This report covers a search for the pressure that gives CsNaS (P4/nmm) a mean nearest-neighbour distance of 3.050 Å within 0.005 Å, based on PBEsol calculations in VASP 6.6.1. Runs can only be made at the following settings: 0, 0.5, 1 and 1.5 GPa.

The first run, at 1.5 GPa, gives 2.999 Å. Status: the value is too low. It is known that pressure usually brings the atoms closer together. Setting 1 GPa lies on the side this indicates, and its result is 3.017 Å. A straight line through the last two runs reaches the target at about 0.08 GPa. The nearest available setting, 0 GPa, gives 3.060 Å. The target is between the runs at 0 GPa and 1 GPa, so 0.5 GPa follows and returns 3.037 Å. The search stops here without a result inside the tolerance. The target, 3.050 Å, falls between the values from the neighbouring settings 0 GPa and 0.5 GPa. Setting 0 GPa gives the closest value, 3.060 Å. By linear interpolation, the target would be reached at about 0.22 GPa.

All runs from this section are given below in order of execution.

| pressure (GPa) | mean nearest-neighbour distance (Å) |
|---|---|
| 1.5 | 2.999 |
| 1 | 3.017 |
| 0 | 3.060 |
| 0.5 | 3.037 |